We want to find the biaxial strain in the (001) plane at which Cu2ZnSnS4 (I-4) has an in-plane stress of 1.0 GPa, give or take 0.1 GPa. To do so, we run calculations with MACE-MPA-0 in MACE 0.3.16. Only the following settings can be computed: -1.6, -0.8, +0.8 and +1.6 %.

The search opens at -1.6 %, with a result of -1.1 GPa.

The value so far is too low. Since more stretching needs more tensile stress, the next setting to try is -0.8 %, on the side this points to. It gives -0.5 GPa.

Still short of the target, we push on to +1.6 %. The run there yields 1.0 GPa.

That result lies within the tolerance, and the search ends here, after three runs.